This section describes a search for the share of S replaced by Se that brings the lattice parameter a of S (P4/mmm) to 2.590 Å, within 0.010 Å. All runs use PET-OMat-S in UPET. Runs can be carried out at 0, 37.5, 50, 87.5 and 100 % only.

An initial calculation at 100 % yields 2.831 Å.

With the first run placed at the limit of the range and its value above the target, the choice of direction is fixed. The workflow proceeds to 50 %, for which the result is 2.679 Å.

A straight line through the last two runs reaches the target at about 21 %. The nearest available setting is 37.5 %, which gives 2.671 Å.

The last step went in the right direction but not far enough, so the next run is made further on, at 0 %. It gives 2.583 Å.

This is sufficiently close to 2.590 Å, and the search concludes at this point.

The setting at which the value would equal 2.590 Å exactly is, by interpolation, about 3.0 %.

The following table records every run described above, in the order of execution.

| share replaced (%) | a (Å) |
|---|---|
| 100 | 2.831 |
| 50 | 2.679 |
| 37.5 | 2.671 |
| 0 | 2.583 |